# Finding the biaxial strain in the (0001) plane that gives Sb2Te2S (R3m) a target minimum direct gap

Calculations with HSE06@PBE in GPAW 26.7.0 are used to find out at which biaxial strain in the (0001) plane the minimum direct gap of Sb2Te2S (R3m) equals 0.57 eV, to within 0.01 eV. The calculations start from structures that were relaxed earlier with PBE+D3(BJ). No run can be made at settings other than 0, +0.75, +1.5 and +2.25 %.

At 0 %, the first calculation gives 0.64 eV. The first run used the setting at one end of the available range, and its result was too high. Only settings on one side of it remain, so the next run uses +1.5 %, which gives 0.51 eV. A straight line through the last two runs reaches the target at about +0.81 %. The nearest available setting is +0.75 %, which gives 0.58 eV. With this result inside the tolerance, the workflow stops, having used three runs in total.